# A search among films with (11-20) faces that contain tellurium for a chosen ionisation energy

Which of 9 films with (11-20) faces that contain tellurium has an ionisation energy of 5.13 eV, within 0.05 eV? To find out, I calculated the ionisation energy of the candidates one at a time with LDA in SIESTA 5.4.2. For the structures themselves, I relied on an earlier relaxation with PBE.

The table below lists the band gap of each candidate, as known from earlier calculations.

```
candidate            crystal structure                    film  band gap (eV)
MgCd2Te3(11-20)                   P3m1                   9.3 Å           1.69
SnPbTeSe(11-20)                    R3m                   6.7 Å           0.51
InAuTe2(11-20)                    P3m1                   6.9 Å           0.80
AuGe2SbTe5(11-20)                 P3m1                   4.2 Å           0.26
MgCdTe2(11-20)                    P3m1                   9.3 Å           2.01
ZnTe(11-20)                   wurtzite                   4.3 Å           2.96
Zn2Hg3Te3Se2(11-20)                R3m                   8.9 Å           1.10
PtTeSe(11-20)                     P3m1                   3.9 Å           0.57
Zn2TeSe(11-20)                       –  8 Å, Te at the surface           2.25
```

For films with (11-20) faces that contain tellurium, earlier results indicate that the ionisation energy is mostly higher where the band gap is larger. The choice of candidates followed this.

The first candidate was ZnTe(11-20), for which the ionisation energy came out as 5.87 eV. Since this exceeds the target, I turned to a crystal with a smaller band gap, namely MgCd2Te3(11-20) (1.69 eV), and obtained 5.69 eV. To bring the value down, the next crystal needed a smaller band gap. I took PtTeSe(11-20), with 0.57 eV, and the result was 5.02 eV. From a linear estimate through the last two results, a band gap of about 0.75 eV would be needed. The nearest candidate left was InAuTe2(11-20), at 0.80 eV, giving 5.15 eV. This is the crystal sought. The search took four runs in total.